Finding the pressure that gives TiC (rock salt) a chosen density

MEAM calculations in LAMMPS 22 Jul 2025 are used to find the pressure at which the density of TiC (rock salt) equals 4.639 g/cm³ to within 0.007 g/cm³. Runs are available at 0, 2, 4 and 8 GPa and at no other settings.

We begin at 0 GPa and obtain 4.606 g/cm³. The value obtained so far is too low. Since pressure raises the density, the next run uses 2 GPa, which gives 4.644 g/cm³. With this result inside the tolerance, we stop after two runs.